The task is to find a crystal with a maximum zone-centre phonon frequency without LO shift of 182 cm⁻¹, within 10 cm⁻¹, among 15 crystals with the zinc-blende structure. Calculations run one by one with r2SCAN in the unnamed plane-wave code.

Earlier calculations give the bulk modulus for every candidate. These values are listed here.

| candidate | bulk modulus (GPa) |
|---|---|
| CuTe | 62 |
| AlAs | 76 |
| GeSn | 55 |
| CuS | 93 |
| HgTe | 40 |
| SiGe | 84 |
| AlSb | 56 |
| CuO | 159 |
| MgTe | 37 |
| InSb | 43 |
| GaSb | 53 |
| InP | 68 |
| GaAs | 72 |
| CdTe | 40 |
| GeC | 190 |

The search relies on earlier results for crystals with the zinc-blende structure. In these, the maximum zone-centre phonon frequency without LO shift is mostly higher where the bulk modulus is higher.

CuS is calculated first. It gives 274 cm⁻¹. The value is too high, so the search moves to a lower bulk modulus. CuTe has 62 GPa, and its result is 185 cm⁻¹. This is the crystal that was looked for. The search ends here.